Using the unnamed code with PBE, we searched for the share of In replaced by Al that brought the band gap of InN (wurtzite) to 4.092 eV, within a tolerance of 0.200 eV. Only the settings 0, 16.7, 66.7, 83.3 and 100 % were available for the calculations.

We started at 66.7 % and obtained 2.160 eV.

The first value was too low. To find the direction of change, a run at 83.3 % was added, yielding 2.925 eV.

Since the last change was in the correct direction but too small, we continued to 100 % and obtained 4.034 eV.

The result was accordingly accepted as matching the target of 4.092 eV, and the search was stopped.